### The volume per atom of GaSb (zinc blende) as a function of pressure

For GaSb (zinc blende), we seek the pressure giving a volume per atom of 27.17 Å³, with a tolerance of 0.09 Å³, from PBEsol calculations carried out in VASP. Calculations are available only at 0, 1, 2, 3 and 4 GPa.

We begin at 0 GPa, which gives 28.54 Å³. The value so far is too high. Since pressure lowers the volume per atom, the next run used 2 GPa, which gave 27.54 Å³. A straight line through the last two runs reaches the target at about 2.7 GPa. The nearest available setting, 3 GPa, gives 27.11 Å³. This value falls within the tolerance, and no further runs are needed.